Calculations with PBEsol in VASP 6.6.1 serve to find the thickness of a film with (111) faces at which the mean nearest-neighbour distance of Ta (bcc) equals 2.58 Å within 0.01 Å. No settings other than 4.7, 7.6, 10.4 and 13.3 Å were accessible to the calculations.

The first run, at 10.4 Å, gives 2.72 Å.

This is too high, and a single run does not show which way to go, so a second run is made at 13.3 Å. It gives 2.74 Å.

The step moved away from the target. On the other side, at 7.6 Å, the result is 2.68 Å.

The direction was right but the step too small, so 4.7 Å is tried next, giving 2.59 Å.

This falls within the tolerance, which concludes the search.